This brief records a search for the pressure that brings the lattice parameter a of TaVN2 (P-6m2) to 2.799 Å, to within 0.002 Å, using LDA as implemented in ABINIT. The runs were restricted to 0, 3, 6 and 12 GPa, and no other settings can be evaluated.

The run at 3 GPa returns 2.807 Å. At this stage the result is too high. It is known that pressure usually shortens the lattice parameters. The search therefore moves to 12 GPa, where the value is 2.784 Å. From the last two runs, a linear estimate puts the target at approximately 6.1 GPa. The nearest setting that can be used is 6 GPa, which gives 2.799 Å. With this result inside the tolerance, the search stops.